## A target band gap among crystals of space group F-43m that contain oxygen

We are looking for a crystal among 10 crystals of space group F-43m that contain oxygen whose band gap is 0.8 eV to within 0.2 eV. The band gap is calculated for one candidate after another, using PBE in GPAW 26.7.0.

Before starting, it helps to look at the volume per atom of the candidates, which earlier calculations have already provided.

\begin{tabular}{lr}
\hline
candidate & volume per atom (Å³) \\
\hline
YFeNi4O8 & 10.89 \\
BaCaMgTeO6 & 13.07 \\
NaLaMgMoO6 & 12.20 \\
SiCO4 & 13.67 \\
HfTiO4 & 27.75 \\
MgMn4O8 & 10.71 \\
BaTiSnPbO6 & 13.50 \\
BaZrSnPbO6 & 14.50 \\
NaIO4 & 23.81 \\
CaTaFePbO6 & 12.88 \\
\hline
\end{tabular}

Our choice was guided by earlier results for crystals of space group F-43m that contain oxygen, which show that those with a larger volume per atom mostly also have a larger band gap. The calculation for BaTiSnPbO6, the first candidate, gives 2.8 eV. That lies above the target, so we move to MgMn4O8, which has a smaller volume per atom of 10.71 Å³. The calculation gives 0.0 eV. Drawing a straight line through the last two results, we expect the target near a volume per atom of 11.51 Å³. The closest remaining candidate is YFeNi4O8 (10.89 Å³), which yields 0.0 eV. This is too low, so we next take a crystal with a larger volume per atom: CaTaFePbO6, whose volume per atom is 12.88 Å³. It gives 0.2 eV. That is too low. The next candidate should have a larger volume per atom, so we choose BaCaMgTeO6, with 13.07 Å³, and obtain 2.2 eV. In all, five runs were made. Read together with the rule behind the search, their results put the volume per atom of the wanted crystal between 12.88 Å³ and 13.07 Å³. No remaining candidate has a volume per atom in that range, so the search ends without a result. The closest was CaTaFePbO6, at 0.2 eV.